The question is which of 13 films that contain germanium has an ionisation energy of 8.18 eV, within 0.10 eV. The ionisation energy is calculated with PBE+D3 in CP2K, one candidate at a time. Before these calculations, the structures had been relaxed with a different method, PBEsol. Previous calculations have already provided the band gap of all candidates, as shown here:

```
candidate        crystal structure                   film  band gap (eV)
SiGeO4(010)                   Cmmm                  6.1 Å            2.5
Ge3Sn(11-20)                   R3m        4.2 Å, H-capped            1.7
SiGe2Sn(010)                  Fmm2       14.8 Å, H-capped            0.3
Cd2Ge2As3P(110)                  –  8 Å, P at the surface            0.7
Si3GeSn2(11-20)               P3m1        4.1 Å, H-capped            2.0
GeO2(0001)                  P3_221                  9.5 Å            3.4
Ge2SiN4(010)                P2_1/m                  7.6 Å            1.0
GeSnO4(100)                   Cmmm                 12.9 Å            0.7
Ge7C(010)                       Cm                  3.8 Å            0.7
Li2GeO3(100)                Cmc2_1                 14.4 Å            3.8
MgGeAsP(11-20)                 R3m                  8.0 Å            0.4
SiGe3Sn2(11-20)               P3m1        6.3 Å, H-capped            1.2
Cd2Ge2As3N(110)                  –  8 Å, N at the surface            0.6
```

Earlier results for films that contain germanium show that those with a larger band gap mostly have a higher ionisation energy. That is a useful guide when choosing the next candidate.

1. I started with GeSnO4(100), which gives 7.85 eV.
2. Too low. A larger band gap should help, so Ge2SiN4(010) is next, with a band gap of 1.0 eV, and it gives 5.91 eV.
3. The result for Ge2SiN4(010) moved away from the target. The band gap is a guide here, not the whole story. We are below the target, so I chose SiGeO4(010), which has a larger band gap (2.5 eV). The calculation gives 7.92 eV.
4. To bring the value up, the next candidate needs a larger band gap. That is GeO2(0001), with 3.4 eV, which gives 8.18 eV.

So this crystal is the one, found after four runs.